**Crystals that contain lutetium: locating a crystal with a prescribed formation energy**

We searched 11 crystals that contain lutetium for a crystal whose formation energy equals -3.2790 eV/atom to within 0.1000 eV/atom, calculating one candidate at a time with LDA in VASP 6.6.1.

Earlier calculations had given the volume per atom of every candidate. These values are collected in the following table.

| candidate | structure | volume per atom (Å³) |
|---|---|---|
| Lu2ScGaSe6 | P-6m2 | 25.12 |
| Lu2TiGeO6 | R3 | 12.29 |
| Lu2ScNb | Pmm2 | 22.36 |
| Lu2Au2GeSn | P3m1 | 20.27 |
| CsLuCuO3 | Imm2 | 14.38 |
| LuYO3 | R-3c | 13.14 |
| LuNbSe2O2 | P-4m2 | 18.37 |
| Lu2TaN3O | Immm | 12.80 |
| La2LuNbO7 | Ama2 | 13.42 |
| LuAl2BiO6 | P4/mmm | 9.87 |
| LuTaSi2O8 | I-4m2 | 10.61 |

Candidates were selected using the trend found earlier for crystals that contain lutetium: a larger volume per atom mostly came with a higher formation energy. The first candidate was CsLuCuO3, for which the formation energy came out as -1.9155 eV/atom. The value was above the target. A crystal with a smaller volume per atom, LuTaSi2O8 at 10.61 Å³, was calculated next and yielded -3.3797 eV/atom. As the last result was too low, the search moved to a larger volume per atom and took Lu2TiGeO6 (12.29 Å³), giving -3.3215 eV/atom. This matched the target of -3.2790 eV/atom within the tolerance, so this crystal was the one being looked for.